Goal: find the biaxial strain in the (001) plane that gives AlGa3P4 (Cm) a volume per atom of 21.3 Å³, to within 0.1 Å³. Each run is a MACE-MPA-0 calculation in MACE. We can only run the calculations at -1.5, 0, +1.5 and +3 %.

At 0 %, the first run gives 21.0 Å³.

The current value is too low, and stretching a crystal usually gives it more volume. We therefore try +1.5 % and get 21.3 Å³.

That matches 21.3 Å³ within the tolerance, and the search is done.